Target: a change in volume per atom of -2.9 % (tolerance 0.2 %) for LaAs (rock salt), adjusted through the pressure. Method: PET-OMat-S, UPET 0.3.1. The computed settings are restricted to 1, 2, 3 and 4 GPa.

The initial calculation at 3 GPa yields -4.3 %. Since the result falls short of the target and one run does not indicate the direction, a second calculation was made at 2 GPa. It yields -3.0 %. This meets the target within the tolerance, so the search terminates.